### Searching crystals that contain calcium for a given c-axis thermal expansion coefficient at 300 K

Calculations with PBEsol, run in VASP 6.6.1, are made one candidate at a time to find which of 12 crystals that contain calcium reaches a c-axis thermal expansion coefficient at 300 K of 17.26 ×10⁻⁶/K, within 0.90 ×10⁻⁶/K. The table lists the bulk modulus of each candidate, taken from earlier calculations.

```
candidate  structure  bulk modulus (GPa)
Ca2Sb         I4/mmm                37.6
Ca2As         I4/mmm                40.8
CaHg2         P6/mmm                46.3
CaMg2As2       P-3m1                53.4
CaSe        P6_3/mmc                40.1
CaMg2N2        P-3m1               107.9
Ca2PCl          R-3m                38.9
CaGaSnH         P3m1                47.0
Ba2CaWO6        I4/m               123.4
Sr2CaBi2       P-3m1                30.4
CaMgO2          R-3m               132.5
CaMgGe2O6        R-3               113.1
```

Within crystals that contain calcium, those with a higher bulk modulus have mostly shown a smaller c-axis thermal expansion coefficient at 300 K in earlier results, and this guides the search. The first candidate is Ba2CaWO6, and its c-axis thermal expansion coefficient at 300 K comes out as -2.32 ×10⁻⁶/K. The result lies below the target. The next candidate therefore has a lower bulk modulus: CaMg2As2, at 53.4 GPa, which gives 17.79 ×10⁻⁶/K. This crystal meets the target within the tolerance, which ends the search after two runs.